The question was which of 10 films with (110) faces would reach an electron affinity of 3.31 eV, to within 0.08 eV. To answer it, the electron affinity was calculated for one candidate after another with r2SCAN, using GPAW.

Earlier calculations had given the band gap for each candidate, as shown in the following table.

```
candidate     crystal structure                    film  band gap (eV)
CaC2(110)                I4/mmm                  16.2 Å           1.76
BeSiAs2(110)              I-42d                  11.3 Å           0.70
SnSeS(110)                 Imma                   5.3 Å           1.26
ZnS(110)            zinc blende                   7.7 Å           3.01
CdS(110)            zinc blende                   8.2 Å           2.05
SnC(110)            zinc blende         8.9 Å, H-capped           2.07
MgSe(110)           zinc blende                  10.5 Å           3.33
Al3As2P(110)                  –  12 Å, P at the surface           1.38
Na2Se(110)         antifluorite                   9.7 Å           2.59
CuBr(110)           zinc blende                   8.1 Å           1.69
```

Earlier results showed a trend for films with (110) faces: those with a larger band gap mostly had a smaller electron affinity. This guided which candidate was tried.

1. For the first candidate, CdS(110), the electron affinity was 4.20 eV.
2. Since the result was above the target, I moved to a larger band gap and took ZnS(110) (3.01 eV). This gave 3.32 eV.

This was the crystal that was being looked for, so the search ended.